Using r2SCAN in VASP, we calculate the mean nearest-neighbour distance of 10 crystals of space group I4/mmm that contain iridium one at a time until one reaches 2.6419 Å, within 0.0200 Å.

The table below lists the mean atomic mass of each candidate, which is already known.

| candidate | mean atomic mass (u) |
|---|---|
| NiIr2Si6 | 68 |
| Rh2IrSn | 129 |
| Ba2IrO4 | 76 |
| Pt5Ir4 | 194 |
| BaIr2B2 | 109 |
| CaIr2As2 | 115 |
| Ni2IrSi6 | 53 |
| Sr2IrO4 | 62 |
| IrRe3 | 188 |
| Ni4Ir5 | 133 |

Within crystals of space group I4/mmm that contain iridium, earlier results link a higher mean atomic mass to a larger mean nearest-neighbour distance in most cases, which offers a guide for the search. For Ni2IrSi6, the first candidate, the calculated mean nearest-neighbour distance is 2.3527 Å. As the value is too low, the next candidate should have a higher mean atomic mass. For CaIr2As2, with 115 u, the calculation gives 2.6160 Å. The last two results, joined by a straight line, point to a mean atomic mass of about 121 u. We take Rh2IrSn, whose mean atomic mass of 129 u is closest, and obtain 2.7702 Å. After three runs, the search closes without finding the crystal it was looking for. Judging from the results and the guiding rule, that crystal should have a mean atomic mass somewhere between 115 u and 129 u, yet no remaining candidate lies in this interval. The nearest value obtained was 2.6160 Å, for CaIr2As2.